The task in this entry is to find the pressure at which the lattice parameter a of InBN2 (R3m) comes to 3.0445 Å, with a tolerance of 0.0030 Å. I use AM05 in SIESTA. The available settings are limited to 0, 2.5, 5 and 10 GPa. No other settings can be run.

The first run, at 0 GPa, gives 3.0623 Å. With the value too high at this point, I use the fact that pressure usually shortens the lattice parameters. Accordingly I run 5 GPa next, which gives 3.0266 Å. Drawing a straight line through the two latest results, I expect the target at roughly 2.5 GPa. The nearest setting I can use is 2.5 GPa. It gives 3.0439 Å. The result falls inside the tolerance, and I stop the search at this point.